The in-plane stress of Li2MnO2F (Cc) should come to 2.0 GPa, within 0.4 GPa. The question is which biaxial strain in the (001) plane achieves this, and PBEsol calculations in VASP 6.6.1 settle it. The calculations could be run only at -2, -1, +1 and +2 %.

A first run at −2 % returns −4.7 GPa. So far the value is too low. Physics tells us that more stretching needs more tensile stress. That points the search toward +1 %. The run there gives 2.1 GPa. This meets the target closely enough, and the search ends.